# Volume per atom of NbC (rock salt) as a function of biaxial strain in the (001) plane

At which biaxial strain in the (001) plane does NbC (rock salt) reach a volume per atom of 10.87 Å³, within 0.02 Å³? Runs with PBEsol in VASP 6.6.1 answer this. The available settings are -2.4, -1.6, -0.8 and 0 %, and no others can be run.

Run 1: 0 %, result 11.00 Å³. Current result: too high. Because stretching a crystal usually gives it more volume, −0.8 % is the setting to try next. The run gives 10.86 Å³.

10.86 Å³ at −0.8 % is within tolerance. Search closed after two runs. Interpolated setting for exactly 10.87 Å³: about −0.743 %.